At which biaxial strain in the (100) plane does the density of TiFeO3 (Pnma) reach 5.083 g/cm³, within 0.008 g/cm³? We answer this with calculations using PBEsol in VASP 6.6.1. Runs are available at -1, 0, +1 and +2 % and at no other settings.

Our starting point is 0 %, which gives 5.135 g/cm³. Our current value is too high. Because stretching a crystal usually lowers its density, the next run uses +1 %, and the result is 5.083 g/cm³. This result is close enough to the target, so the search stops after two runs.